## Screening crystals of space group I4/mmm that contain chlorine for a desired bulk modulus

Which of 10 crystals of space group I4/mmm that contain chlorine has a bulk modulus of 48 GPa, within 1 GPa? The bulk modulus is calculated with PET-OMat-S in UPET, one candidate at a time.

For each candidate, previous calculations provide the formation energy, as shown below.

| candidate | formation energy (eV/atom) |
|---|---|
| K2Na4MnCl8 | -1.836 |
| Li5BrCl4 | -1.895 |
| Na5BrCl4 | -1.896 |
| Na3AuCl4 | -1.452 |
| K2CdCl4 | -1.736 |
| K3Fe2Cl7 | -1.477 |
| Mg4Cd2P2ICl5 | -1.124 |
| Sc2TiS4Cl2 | -1.540 |
| Li6VBr4Cl4 | -1.672 |
| Li3AuCl4 | -1.442 |

The choice is guided by earlier results for crystals of space group I4/mmm that contain chlorine: in these, a higher formation energy mostly accompanies a higher bulk modulus.

The first candidate is K3Fe2Cl7, whose bulk modulus comes out as 22 GPa. The result falls short of the target, so the search turns to a higher formation energy. With Mg4Cd2P2ICl5, whose formation energy is -1.124 eV/atom, the value is 48 GPa. This lies within the tolerance of the target, and the crystal is the one looked for. The search ends after two runs.